We want to know the uniaxial strain along z for which the pressure of Si (diamond) comes to 1.5 GPa within 0.1 GPa. Calculations with r2SCAN, carried out in the unnamed code, will tell us. You are limited to the settings -3, -2.5, -2, -1.5, -1 and −0.5 %, and no runs can be made at values in between.

Our first run is at −3 %, and it comes out at 3.1 GPa. Our current result is too high, and we know that stretching a crystal lowers the pressure in it. This tells us which side of the range to search, and the next run, with −1.5 %, gives 1.5 GPa. Since the value now falls within the tolerance, no further runs are needed, and the search finishes after two runs.